Runs with PET-OMat-S in UPET search for the strain along [110] under uniaxial stress that brings the density of B2AsN (P-4m2) to 4.767 g/cm³, within 0.008 g/cm³. The available settings are -3, -1.5, 0, +1.5 and +3 %, and nothing in between can be run.

At 0 %, the first result is 4.716 g/cm³.

The value so far is too low. Since stretching a crystal usually lowers its density, the next setting is −3 %. It gives 4.792 g/cm³.

Drawing a straight line through the last two results puts the target at about −2.0 %. The run at −1.5 %, the nearest setting, gives 4.753 g/cm³.

No setting hits the target. −3 % and −1.5 % are neighbours, and 4.767 g/cm³ lies between their results, but neither result is within the tolerance. Closest is −1.5 %, with 4.753 g/cm³. A straight line between the two reaches 4.767 g/cm³ at about −2.0 %.